A crystal with a chosen minimum direct gap among crystals that contain aluminium

Candidates from a set of 12 crystals that contain aluminium are calculated one at a time with PW91 in SIESTA, until one shows a minimum direct gap of 1.14 eV within 0.09 eV.

We collect the mean nearest-neighbour distance of the candidates, taken from earlier calculations, in the following table.

```
candidate           mean nearest-neighbour distance (Å)
SrZrAl2O6 (P4/mmm)                               1.9989
GaAl3N4 (P3m1)                                   1.9187
Al3AsP2 (Imm2)                                   2.4108
Al3As2N (I-4m2)                                  2.2456
ScAl2InN4 (Pm)                                   1.9635
AlGaInP3 (P3m1)                                  2.4219
Sr2TaAlO6 (P4/mmm)                               2.1060
AlCuTe2 (I-42d)                                  2.6358
Al2GaN3 (P6_3mc)                                 1.9204
YScAl2N4 (Pm)                                    1.9729
AlGaO3 (R-3c)                                    1.8705
AlBP2 (R3m)                                      2.1208
```

Earlier results for crystals that contain aluminium show that those with a larger mean nearest-neighbour distance mostly have a smaller minimum direct gap, and this trend guides the choice among the candidates.

1. We start with YScAl2N4, whose minimum direct gap comes out at 2.64 eV.
2. This is too high, so we turn to a crystal with a larger mean nearest-neighbour distance: Al3AsP2, with 2.4108 Å, gives 1.66 eV.
3. Being above the target, this points to a crystal with a larger mean nearest-neighbour distance, and AlCuTe2, at 2.6358 Å, yields 1.10 eV.

With this result, the search finds the crystal that matches the target of 1.14 eV.